This search goes through 12 tin-doped crystals to find one with a substitution energy of -0.491 eV within 0.100 eV. Candidates are calculated one by one using PBEsol in VASP. The table below lists the change in volume per atom of each candidate, taken from earlier calculations.

| candidate | crystal structure | defect | change in volume (%) |
|---|---|---|---|
| Re3N | Amm2 | Sn-doped, +3% biaxial strain in the (11-20) plane, cell of 32 atoms | 0.4 |
| GaInO3 | R32 | Sn-doped, cell of 40 atoms | 0.9 |
| HfTi3O8 | P2 | Sn-doped, cell of 24 atoms | 1.8 |
| Li3Al2 | R-3m | Sn-doped, +1% biaxial strain in the (0001) plane, cell of 35 atoms | 0.4 |
| NbCoSb | half-Heusler | Sn-doped, cell of 24 atoms | 0.0 |
| MoPb2 | P6_422 | Sn-doped, cell of 27 atoms | -0.6 |
| Al3In3AsP5 | P3m1 | Sn-doped, cell of 48 atoms | 0.3 |
| Hf3InN4 | Pm-3m | Sn-doped, cell of 32 atoms | 0.6 |
| ScRuBi2O6 | R3 | Sn-doped, cell of 30 atoms | 0.1 |
| AlCdAsSe | R3m | Sn-doped, cell of 28 atoms | 2.7 |
| Al3Sb2As | P3m1 | Sn-doped, cell of 24 atoms | 1.7 |
| AlFe3 | Fm-3m | Sn-doped, cell of 32 atoms | 1.7 |

We can use a trend from earlier results here. For tin-doped crystals, those with a larger change in volume per atom mostly also have a higher substitution energy. Our first candidate, Sn-doped AlCdAsSe, gives a substitution energy of 1.549 eV. To bring the result down, we choose Sn-doped Al3Sb2As, whose change in volume per atom of 1.7 % is smaller. Its result is 0.989 eV. The value is above the target, so we go to a smaller change in volume per atom. Sn-doped Hf3InN4, with 0.6 %, gives 0.915 eV. We are above the target. The next crystal, Sn-doped MoPb2, has a smaller change in volume per atom (-0.6 %) and gives -0.769 eV. The value is below the target, so we go to a larger change in volume per atom. Sn-doped NbCoSb, with 0.0 %, gives -0.441 eV. That matches the target within the tolerance, and the search ends with this crystal.